Search over pressure for a chosen lattice parameter a of Ti (hcp)

Using AM05 in SIESTA, I searched for the pressure at which Ti (hcp) has a lattice parameter a of 2.8756 Å, to within 0.0020 Å. The available runs cover 0, 1.5, 3 and 4.5 GPa and nothing in between.

At 0 GPa the result is 2.9093 Å.
With the value too high, I used what is known from physics: pressure usually shortens the lattice parameters. That pointed me to 3 GPa, and the run gave 2.8847 Å.
A linear estimate gives about 4.1 GPa. The nearest available setting is 4.5 GPa, and there the value is 2.8748 Å.
This lies close enough to the target of 2.8756 Å, and I stopped after three runs.